Which of 8 phosphorus-doped crystals has a change in volume per atom of 0.96 %, within 0.20 %? The change in volume per atom is calculated with r2SCAN+rVV10 in the unnamed plane-wave code, one candidate at a time.

We begin from earlier calculations, which give the following distance to the site's neighbours for the candidates.

| candidate | crystal structure | defect | mean distance to neighbours (Å) |
|---|---|---|---|
| Ge2Sb2Te5 | P-3m1 | P-doped, cell of 36 atoms | 2.634 |
| Mo3TeSeS4 | Cm | P-doped, cell of 45 atoms | 2.408 |
| Si2GeSnC2 | P3m1 | P-doped, cell of 36 atoms | 2.345 |
| Nb2FePtSn2 | I-42d | P-doped, cell of 24 atoms | 2.772 |
| V2O5 | Pmmn | P-doped, cell of 28 atoms | 1.514 |
| BiFeO3 | R3c | P-doped, cell of 40 atoms | 2.235 |
| W2N3 | P6_3/mmc | P-doped, cell of 40 atoms | 2.460 |
| Ba2In2O5 | Ima2 | P-doped, cell of 36 atoms | 2.453 |

The choice is guided by earlier results for phosphorus-doped crystals, in which a larger distance to the site's neighbours mostly comes with a smaller change in volume per atom. The first candidate is P-doped Ge2Sb2Te5, with a change in volume per atom of -0.51 %. Too low. A smaller distance to the site's neighbours should help, so the next candidate is P-doped Mo3TeSeS4, with a distance to the site's neighbours of 2.408 Å. It gives -0.92 %. The rule of thumb fails for P-doped Mo3TeSeS4, whose result moved away from the target. So the distance to the site's neighbours is not the whole story. We continue the search. Since the value is too low, we choose P-doped BiFeO3, whose distance to the site's neighbours is smaller, at 2.235 Å. Its result is 0.98 %. This is the crystal we were looking for, so the search ends here.